**Selection of a crystal by surface energy from films with (010) faces**

Which of 12 films with (010) faces has a surface energy of 1.0 J/m², within 0.1 J/m²? To answer this, PET-OMat-S+D3(BJ) calculations in UPET 0.3.1 were run for one candidate at a time. The table below records the mean nearest-neighbour distance of each candidate, taken from earlier calculations.

```
candidate        crystal structure    film  mean nearest-neighbour distance (Å)
AlGaInP3(010)                   Cm   8.0 Å                                2.375
SrSiN2(010)                 P2_1/c  10.9 Å                                1.912
BaCl2(010)                    Pnma   9.3 Å                                3.048
Sr2HfO4(010)                  Pbam  10.3 Å                                2.177
Li2ScBiS4(010)                C2/m   9.5 Å                                2.481
BaSbBr(010)                   Fdd2   7.7 Å                                3.024
Al2GaInS6(010)                  Cm   3.7 Å                                2.236
Al4GaSb4As(010)                 Cm   8.7 Å                                2.579
Al3InSb2P2(010)                 Cm   4.2 Å                                2.421
CsRbSiI5Br(010)               Imm2   4.0 Å                                2.879
TaNbP2(010)                   Imm2  10.0 Å                                2.475
TiO2(010)                     Pbca   9.3 Å                                1.849
```

Among films with (010) faces, a larger mean nearest-neighbour distance had mostly gone with a lower surface energy in earlier results. The search used this as a guide, within films with (010) faces only. The first calculation, for Sr2HfO4(010), returned 1.4 J/m². Too high. A larger mean nearest-neighbour distance was sought, and AlGaInP3(010), at 2.375 Å, gave 1.0 J/m². It matched 1.0 J/m² within the tolerance, which identified it as the crystal looked for. The search took two runs.